Calculations with HSE06@PBE in GPAW are used to find at which biaxial strain in its plane the minimum direct gap of CaSn3O4 (single layer) comes to 2.799 eV, within 0.010 eV. Relaxation of the structures was done earlier with PBE, not with the method used here. The available settings are 0, +1, +2 and +3 %. No other settings can be run.

At 0 %, the first run gives 2.670 eV. The first run was at an end of the available range, and the result came out too low. This leaves settings on one side only. The next choice is +1 %, which gives 2.730 eV. A straight line through the last two runs reaches the target at about +2.1 %. The nearest available setting is +2 %. It gives 2.794 eV. The target is met within the tolerance, and the search is complete.